GaIn4P5 (R3m): density controlled by share of In replaced by Al

To locate the share of In replaced by Al that brings the density of GaIn4P5 (R3m) to 2.58 g/cm³ (tolerance 0.09 g/cm³), we carried out a series of GFN1-xTB calculations with tblite. Calculations are available only at the following settings: 0, 50, 87.5 and 100 %.

At 87.5 %, the calculation gives 2.83 g/cm³.

This lies above the target. A second run at 50 %, needed to determine the direction of change, yields 3.62 g/cm³.

The straight line through the last two points meets the target at roughly 99 %. We therefore ran 100 %, the nearest available setting, and obtained 2.55 g/cm³.

The tolerance is thus satisfied, and the search terminates after three runs.

All of the calculations discussed in this section are listed below in the order of execution.

<table>
<tr><th>share replaced (%)</th><th>density (g/cm³)</th></tr>
<tr><td>87.5</td><td>2.83</td></tr>
<tr><td>50</td><td>3.62</td></tr>
<tr><td>100</td><td>2.55</td></tr>
</table>